The aim here is to find the biaxial strain in the (001) plane at which InBAs2 (P-4m2) has a density of 5.523 g/cm³, to within 0.010 g/cm³. The runs were done with PET-OMAD-S in UPET. Bear in mind that we can only look at 0, +1.5, +3 and +4.5 %, since those are the settings for which runs can be done here.

A first calculation at 0 % yields 5.692 g/cm³. The value so far is too high. Since stretching a crystal usually lowers its density, the next setting to try is +3 %, which gives 5.516 g/cm³. That is close enough to the target of 5.523 g/cm³, and the search ends. By interpolation between the runs, the value would equal 5.523 g/cm³ at roughly +2.88 %.